**Candidates among crystals of space group Amm2 for a required longitudinal speed of sound**

A longitudinal speed of sound of 4.216 km/s, within 0.200 km/s, was sought among 14 crystals of space group Amm2 by calculating one candidate at a time with PET-OMat-S in UPET. Values of the mean nearest-neighbour distance, obtained in earlier calculations, are available for all candidates and are listed below.

| candidate | mean nearest-neighbour distance (Å) |
|---|---|
| CdHg3TeSeS2 | 2.65 |
| Al5CoPt3Ru | 2.59 |
| TiNb2CN2 | 2.22 |
| Si5Ge3 | 2.39 |
| ZrTiNiSi3 | 2.55 |
| Na4Au2SbAs | 2.84 |
| Th2FeReB8 | 2.01 |
| TiAl2CoPt2 | 2.60 |
| MnCd3S4 | 2.49 |
| Cd3CoS4 | 2.42 |
| IrRu5WMo | 2.69 |
| Gd2SiGe | 2.81 |
| FeCoNi6B4 | 2.12 |
| ZrHf3CN | 2.26 |

In the search, use was made of the tendency, seen in earlier results for crystals of space group Amm2, of a larger mean nearest-neighbour distance to go mostly with a lower longitudinal speed of sound.

First, ZrHf3CN was calculated, yielding a longitudinal speed of sound of 5.220 km/s.

This result is too high, so a candidate with a larger mean nearest-neighbour distance was taken next: Cd3CoS4, with a mean nearest-neighbour distance of 2.42 Å. It gave 4.339 km/s.

With this, the sought crystal was found after two runs in total.